Runs with PBEsol in VASP are used to pin down the strain along [001] under uniaxial stress at which the mean nearest-neighbour distance of PbTe (rock salt) equals 3.17 Å, to within 0.01 Å. The set-up allows -1.5, -1, -0.5 and 0 % only, so any answer has to come from one of these.

First run at 0 %: 3.22 Å. −1 % was chosen next because stretching a crystal usually moves its atoms apart and the last value was too high. It comes out at 3.19 Å. By a linear estimate the target sits at about −1.67 %, so the next run is at the nearest available setting, −1.5 %. Result: 3.17 Å. This meets the target of 3.17 Å to within the tolerance, and the search ends.